Among 16 crystals that contain nitrogen, we look for a maximum zone-centre phonon frequency without LO shift of 690 cm⁻¹, within 10 cm⁻¹. The maximum zone-centre phonon frequency without LO shift of each candidate is calculated in turn, with PET-OMAD-S in UPET.

From earlier calculations we already know the mean nearest-neighbour distance of every candidate. These values are collected in the following table.

| candidate | mean nearest-neighbour distance (Å) |
|---|---|
| HfTi2C2N (P-3m1) | 2.168 |
| TiRuCN (R3m) | 2.029 |
| Nb3CN2 (Pmmn) | 2.170 |
| InN (rock salt) | 2.326 |
| Zr3Si3N8 (P-6) | 1.833 |
| TaNbVN3 (Amm2) | 2.143 |
| CdGeN2 (R3m) | 1.922 |
| HfTiVN3 (P3m1) | 2.114 |
| ZnGeN2 (R-3m) | 2.077 |
| ZrTiVN3 (I4mm) | 2.052 |
| HfSiGeN4 (I2_12_12_1) | 1.809 |
| ScGa4InN6 (Cm) | 1.972 |
| HfTa2CN2 (P3m1) | 2.199 |
| Cu2BrN (P-4m2) | 2.058 |
| Al2In4As3N3 (Pmm2) | 2.232 |
| YAlIn2N4 (I-4m2) | 2.161 |

For crystals that contain nitrogen, earlier results give a useful rule: the mean nearest-neighbour distance and the maximum zone-centre phonon frequency without LO shift mostly move in opposite directions, so a larger mean nearest-neighbour distance points to a lower maximum zone-centre phonon frequency without LO shift. We let this guide the search. The first candidate is Nb3CN2, and its maximum zone-centre phonon frequency without LO shift comes out as 648 cm⁻¹. To bring the result up, we pick a crystal with a smaller mean nearest-neighbour distance, namely TaNbVN3 at 2.143 Å. The calculation gives 612 cm⁻¹. This is a reminder that mean nearest-neighbour distance is only a guide. The result for TaNbVN3 went the wrong way, and the search goes on. Since we are below the target, we move to a smaller mean nearest-neighbour distance. The candidate is ZnGeN2 (2.077 Å), and it gives 618 cm⁻¹. We fell short, so next comes TiRuCN, whose mean nearest-neighbour distance of 2.029 Å is smaller. Its result is 691 cm⁻¹. That is within the tolerance, so this crystal is the one we wanted.